The task is to find the strain along [100] under uniaxial stress at which TaNb5N6 (Pmm2) has a density of 9.29 g/cm³, within 0.01 g/cm³. The calculations are carried out with MACE-MPA-0 in MACE 0.3.16. The runs are restricted to -2, -1, 0, +1 and +2 %, and no other settings can be used.

A first run at 0 % yields 9.25 g/cm³. At this stage the value is too low. We know that stretching a crystal usually lowers its density, so we move to -2 % and obtain 9.33 g/cm³.

A straight line through the last two runs reaches the target at about -1.0 %. The nearest available setting is -1 %, which gives 9.29 g/cm³. That is within the tolerance, so the search finishes after three runs.